### Searching crystals that contain aluminium for a crystal with a given shear modulus

Among 13 crystals that contain aluminium, the search looks for one with a shear modulus of 30.22 GPa, within 2.00 GPa. Each candidate is calculated separately with SevenNet-l3i5 in SevenNet 0.13.0.

For each candidate, the formation energy is already known from earlier calculations:

```
candidate	structure	formation energy (eV/atom)
MgAlSi	P4/nmm	-0.011
Al4CuRu	I422	-0.410
Al2Ga2InAs5	Imm2	-0.380
Al2CoIr	P4/mmm	-0.817
LuSc2AlO6	R3	-3.388
LaLuAl2O6	P-3m1	-3.181
Lu3AlO6	R-3	-3.518
AlGa2In2As4P	Cm	-0.337
Hf8Al4CN3	P-3m1	-1.020
TiNbAl4	Amm2	-0.435
Sr2AlBiO6	P4/mmm	-2.163
AlGa3Cu4O8	P-3m1	-1.512
AlInO3	R-3c	-2.190
```

Earlier results for crystals that contain aluminium show that those with a higher formation energy mostly have a lower shear modulus. The search uses this to choose the next candidate.

The first candidate is AlInO3, with a shear modulus of 60.91 GPa. Too high. The next candidate, Al2CoIr, has a higher formation energy of -0.817 eV/atom and gives 85.28 GPa. Against expectation, Al2CoIr moves the result away from the target. Since formation energy does not account for everything, the search proceeds. With the value too high, MgAlSi follows, with a higher formation energy of -0.011 eV/atom. It yields 5.54 GPa. Linear estimate from the last two results: a formation energy of about -0.260 eV/atom. Nearest candidate left: AlGa2In2As4P, with -0.337 eV/atom, giving 29.95 GPa. The result is close enough to the target, and the search stops at this crystal.